The task is to find the pressure at which the volume per atom of Al2Ru (Fddd) reaches 13.416 Å³, within 0.030 Å³. We answer this with PBEsol calculations in Quantum ESPRESSO 7.5. The workflow can run calculations only at 0, 2, 4 and 8 GPa.

We start at 0 GPa and obtain 13.687 Å³. The next run uses 2 GPa. It was chosen because the value so far is too high and because pressure lowers the volume per atom. The result is 13.539 Å³. The linear estimate from the last two runs is about 3.7 GPa, so the next run is at 4 GPa, the nearest available setting. It gives 13.398 Å³. The result is within the tolerance, which ends the search.

The runs from this workflow are gathered in the table below, in the order of execution.

```
pressure (GPa)  volume per atom (Å³)
0                             13.687
2                             13.539
4                             13.398
```